Among 12 crystals that contain gallium I want to find one with a maximum zone-centre phonon frequency without LO shift of 673.5 cm⁻¹, within 20.0 cm⁻¹. The maximum zone-centre phonon frequency without LO shift is computed with PET-OMAD-S in UPET for one candidate after another.

From earlier calculations I already know the mean nearest-neighbour distance of each candidate:

```
candidate     structure  mean nearest-neighbour distance (Å)
AlGa3Sb2As2        Cmm2                                2.523
Ga4SbAs3           P3m1                                2.477
Ga2In3Sb3As2        R3m                                2.646
Al3Ga3WO12           R3                                1.891
Al4Ga2Sb3As3         Cm                                2.507
GaIn3S4            I422                                2.671
YSc3GaN5             Cm                                2.182
Ga2InBiSb2         P3m1                                2.687
Ga3AlAs4            R3m                                2.453
Ga4In3N7            R3m                                1.994
GaIn5Bi6          P-4m2                                3.120
Al3GaSb2As2         R3m                                2.517
```

I rely on a pattern seen earlier for crystals that contain gallium: those with a larger mean nearest-neighbour distance mostly show a lower maximum zone-centre phonon frequency without LO shift.

I start with Ga4SbAs3, whose maximum zone-centre phonon frequency without LO shift comes out at 250.2 cm⁻¹. That is too low, so I turn to a crystal with a smaller mean nearest-neighbour distance: Al3Ga3WO12, at 1.891 Å. It gives 859.9 cm⁻¹. A linear estimate from the last two runs gives a mean nearest-neighbour distance of about 2.070 Å. The closest candidate still available is Ga4In3N7, at 1.994 Å, and it comes out at 681.1 cm⁻¹. That meets the target 673.5 cm⁻¹ within the tolerance, so the search ends with this crystal.